The question is at which strain along [100] under uniaxial stress the volume per atom of HfNbO4 (P-4m2) reaches 11.098 Å³, within 0.004 Å³. We answer it with PET-OMat-S calculations in UPET 0.3.1. For this question, the choice is limited to -0.75, 0, +0.75 and +1.5 %, since those are the only settings at which runs are possible.

The first run, at 0 %, gives 11.123 Å³.

At this point the result is too high. It is known that stretching a crystal usually gives it more volume. Following that, the next run uses -0.75 %, and the value there is 11.099 Å³. That meets the target within the tolerance, which ends the search after two runs.